### Setting the volume per atom of Ru2SnSeS2 (Pc) by varying the biaxial strain in the (010) plane

Calculations with PBE in VASP 6.6.1 are used to find the biaxial strain in the (010) plane at which the volume per atom of Ru2SnSeS2 (Pc) equals 18.703 Å³ within 0.040 Å³. The choice is limited to -1, 0, +1 and +2 %, since calculations are possible at these settings and at no others.

A first run at 0 % yields 18.156 Å³. It is known that stretching a crystal usually gives it more volume. Because the current value is too low, the next run used +1 % and obtained 18.426 Å³.

Drawing a straight line through the last two results puts the target near +2.0 %. The run at +2 %, the nearest setting, gives 18.696 Å³. That result is within the tolerance, and the search stops after three runs.